I want the biaxial strain in the (001) plane at which VAsO5 (P-1) has a volume per atom of 15.455 Å³, to within 0.060 Å³. The runs are PBE+D3(BJ) calculations in GPAW. Runs are possible at 0, +1, +2 and +3 % only, so I have to work with those points.

Run 1, at 0 %, gives 15.024 Å³.

Stretching a crystal usually gives it more volume. With the current value too low, that points me to +2 %, and the run there gives 15.622 Å³.

From a straight line through the last two runs the target should lie at about +1.4 %. At +1 %, the closest I can use, I get 15.304 Å³.

I end the search without a match. 15.455 Å³ lies between the results for +1 % and +2 %, which are neighbours, yet both miss by more than the tolerance. +1 % comes nearest with 15.304 Å³. Interpolating linearly between them, I would expect 15.455 Å³ at about +1.5 %.